### Finding the share of Cl replaced by I that gives Cs2Ge2Br3Cl3 (Cm) a target lattice parameter a

Which share of Cl replaced by I gives Cs2Ge2Br3Cl3 (Cm) a lattice parameter a of 7.707 Å, within 0.010 Å? We address this with LDA calculations in GPAW. Calculations are available only at 0, 33.3, 66.7 and 100 %.

At 0 %, the first calculation yields 7.472 Å. The opening run, at an extreme setting, returns too low a value. This leaves settings on one side only. With 66.7 %, the result is 7.728 Å. The values at 0 % and 66.7 % lie on either side of the target. A run at 33.3 % in between yields 7.702 Å. This agrees with the target within the tolerance, and the search ends. Interpolating the runs, we estimate that 39.7 % would give exactly 7.707 Å.

The table below gives every run in chronological order.

```
share replaced (%)  a (Å)
0                   7.472
66.7                7.728
33.3                7.702
```